Which of the 9 crystals of space group P-6m2 has a longitudinal speed of sound of 6.054 km/s, to within 0.070 km/s? The longitudinal speed of sound is calculated for one candidate at a time with PET-MAD-S 1.6 in UPET. For reference, the table below lists the mean nearest-neighbour distance of every candidate, taken from earlier calculations.

```
candidate   mean nearest-neighbour distance (Å)
ZrHf3Nb4N8                               2.2271
HfNbC2                                   2.2681
Sc2AgSnN4                                2.1439
Zr4AlSiN2                                2.4299
Ba2Na2CS                                 2.8277
Ta2VN3                                   2.1654
Sc5GaN6                                  2.1176
AlRuWC                                   2.2408
TiNbCN                                   2.0767
```

The choice of candidate is guided by earlier results for crystals of space group P-6m2: in these, the mean nearest-neighbour distance and longitudinal speed of sound mostly move in opposite directions, so a larger mean nearest-neighbour distance points to a lower longitudinal speed of sound. For the first candidate, TiNbCN, the result is 7.552 km/s. Too high. The next choice is Zr4AlSiN2, whose mean nearest-neighbour distance of 2.4299 Å is larger, and it yields 6.733 km/s. Since the value is too high, Ba2Na2CS is tried next because of its larger mean nearest-neighbour distance of 2.8277 Å. Its result is 3.631 km/s. The search ends here without a match. On the basis of the results so far and the rule guiding the search, the wanted crystal should have a mean nearest-neighbour distance between 2.4299 Å and 2.8277 Å, but none of the candidates not yet calculated falls in that range. The closest result was that of Zr4AlSiN2, at 6.733 km/s.